The target is a mean nearest-neighbour distance of 2.2498 Å for GaCuS2 (I-42d), within 0.0008 Å, and the setting to be found is the thickness of a film with (110) faces. All runs use PET-OMat-S in UPET 0.3.1. Runs are possible at 5.6, 7.5, 9.4 and 11.3 Å and at no other setting.

A first run at 11.3 Å gives 2.2713 Å.
The starting setting sat at the edge of what is available, and the value it produced is too high. That leaves only settings on one side. Running 9.4 Å next gives 2.2634 Å.
That step was in the right direction but too short. We go further, to 7.5 Å, which gives 2.2500 Å.
This is within the tolerance, so the search ends here after three runs.